# The strain along [010] under uniaxial stress that gives La2WO6 (P2_12_12_1) a chosen volume per atom

The target is a volume per atom of 14.71 Å³ for La2WO6 (P2_12_12_1), within 0.01 Å³. The setting to vary is strain along [010] under uniaxial stress. Each run uses PBEsol in VASP 6.6.1. The settings at which a calculation may be performed are restricted to -1, 0, +1 and +2 %.

The search begins at 0 %. There the value is 14.59 Å³. So far the result was too low. It is known that stretching a crystal usually gives it more volume. That pointed to +2 % as the next setting. The run gave 14.71 Å³. The target is 14.71 Å³, and this is within the tolerance. We stop here.